# Selecting from crystals that contain arsenic by transverse speed of sound

Using GFN1-xTB in tblite, candidates from 14 crystals that contain arsenic are calculated one after another until one has a transverse speed of sound of 2.97 km/s, within 0.06 km/s. Each candidate's mean atomic mass is known beforehand, as listed below.

| candidate | structure | mean atomic mass (u) |
|---|---|---|
| AlGa7As6P2 | R3 | 64.2 |
| Al3Ga4As7 | P1 | 63.2 |
| Al4As3P | P-4m2 | 45.5 |
| Al4AsP3 | I-42m | 34.5 |
| Ga2InBAs4 | P3m1 | 70.6 |
| Al2Ga4As3P3 | P3m1 | 54.2 |
| AlGa2As2P | P3m1 | 57.9 |
| Al2Ga4As3P3 | C2 | 54.2 |
| Ga2InAs3 | P3m1 | 79.8 |
| AlGa4InAs6 | P3m1 | 72.5 |
| GaInAsP | P3m1 | 72.6 |
| In2AsP | Pmm2 | 83.9 |
| Ga3As2P | I-4m2 | 65.0 |
| Al8AsP7 | R3 | 31.7 |

Guide for crystals that contain arsenic, from earlier results: a higher mean atomic mass mostly comes with a lower transverse speed of sound.

The search starts with Ga3As2P, which gives 2.63 km/s. The result falls short, so the search moves to a lower mean atomic mass: Al2Ga4As3P3 (P3m1) (54.2 u) yields 2.81 km/s. A straight line through the last two results puts the target at a mean atomic mass of about 44.6 u. Of those left, Al4As3P comes nearest (45.5 u) and gives 2.93 km/s. This is the crystal that was sought, and the search ends.